We search 14 crystals that contain tungsten for a shear modulus of 7.96 GPa, within 0.90 GPa. Each candidate needs its own calculation. These use MACE-MPA-0+D3(BJ) in MACE.

For each candidate, the volume per atom is already known from previous calculations. The table collects them.

```
candidate  structure  volume per atom (Å³)
W2Mo2SeS7       P3m1                 18.12
WMoTeSe3        C2/m                 21.60
WSeS           P-3m1                 18.95
W2Mo2SeS7         Pm                 18.04
WMo2Se3S3         Cm                 18.89
KNbWO6          Imma                 15.79
W4MoS10           Cm                 17.64
Cu2WSe2S2       Fmm2                 22.08
W2TeS3          Imm2                 19.59
W4Te3Se5          Cm                 22.30
ZnWO4          F-43m                 26.98
WMoSe4         P-6m2                 20.48
W2TeSe2S          Cm                 21.19
W2Mo2SeS7         Cm                 18.23
```

Earlier data on crystals that contain tungsten help here. In these, the shear modulus is mostly lower where the volume per atom is larger. This tells us which candidate to try. The first candidate is WSeS. Its shear modulus comes out as 32.41 GPa. We are above the target. Next is W4Te3Se5, with a larger volume per atom of 22.30 Å³. Its result is 35.75 GPa. With W4Te3Se5, the result moved in the wrong direction. The rule of thumb failed here. Other factors besides the volume per atom must matter. The search goes on. We are above the target. Next is ZnWO4, with a larger volume per atom of 26.98 Å³. Its result is 7.64 GPa. The value agrees with 7.96 GPa within the tolerance. So this crystal is the one we wanted.